# Adjustment of biaxial strain in the (0001) plane to obtain a prescribed minimum direct gap for SiC (wurtzite)

For SiC (wurtzite), the biaxial strain in the (0001) plane is varied until the minimum direct gap comes within 0.020 eV of 4.173 eV, with each setting calculated in FLEUR at the PBE level. Prior to these calculations, all structures were relaxed with PBEsol. Only the settings -1.5, -0.75, 0, +0.75 and +1.5 % are available for runs.

Starting at 0 %, the first result is 3.974 eV. The result is too low, and one run does not show which way the setting should be changed. A second run is therefore made at -1.5 %, giving 4.166 eV. This result is accepted as within the tolerance, and the search is concluded.